At what biaxial strain in the (0001) plane does the strain normal to the plane of Se (P3_121) come to −0.74 %, within 0.20 %? This is answered by calculations with PBE+D3(BJ), carried out in VASP. The settings covered by the runs are -3, -1.5, +1.5 and +3 %. No other settings can be checked with this data.

The first run, at −3 %, gives 1.75 %. At this point the value is too high. The search continues on the side given by the fact that a crystal that is stretched in a plane usually gets thinner across it, which leads to +1.5 % and a result of −0.80 %. This is within the tolerance, and the search ends after two runs. Interpolated between the runs, the point where the value is exactly −0.74 % lies at about +1.39 %.